# Searching crystals that contain selenium for a target density

Here the question is which of 11 crystals that contain selenium gives a density of 5.343 g/cm³. A deviation of 0.100 g/cm³ is allowed. The density is calculated candidate by candidate, using rev-vdW-DF2 in CP2K. The table below shows the known mean atomic mass of each candidate.

| candidate | structure | mean atomic mass (u) |
|---|---|---|
| TaSnSe4 | P-6m2 | 102.6 |
| Hf3WSe8 | Pmm2 | 112.6 |
| ScGe2SbSe5 | P3m1 | 78.5 |
| BiSeI | Pnma | 138.3 |
| TaW3Se6S2 | P3m1 | 105.9 |
| BaSe3 | P-42_1m | 93.6 |
| LiZnPTe2Se2 | C2 | 73.8 |
| Mo2Se3S | P3m1 | 76.8 |
| HfSnSe4 | P-3m1 | 102.2 |
| MgPb2SeS2 | P-3m1 | 97.0 |
| Cd2SeS | P4/mmm | 84.0 |

Earlier results for crystals that contain selenium show a trend. Those with a higher mean atomic mass mostly have a higher density. This guides the choice.

Start with MgPb2SeS2. The calculation gives 6.438 g/cm³. That is too high. So the next crystal should have a lower mean atomic mass. The choice is ScGe2SbSe5, with a mean atomic mass of 78.5 u. It gives 5.292 g/cm³. The search ends here. This crystal is the one sought.